Dependence of the density of Cu (fcc) on pressure, with a search for a set value

This section determines the pressure at which the density of Cu (fcc) reaches 10.03 g/cm³, within 0.04 g/cm³. The answer is obtained from r2SCAN calculations in the unnamed code. The available runs are restricted to the settings 0, 4, 8, 12 and 16 GPa.

The search starts at 0 GPa, where the result is 9.23 g/cm³. The last value was too low. Because pressure raises the density, the search continued at 8 GPa, where the value is 9.65 g/cm³. The last two results, joined by a straight line, reach the target at roughly 15.2 GPa. At 16 GPa, the nearest available setting, the result is 10.01 g/cm³. This lies within the tolerance, and the search is complete after three runs.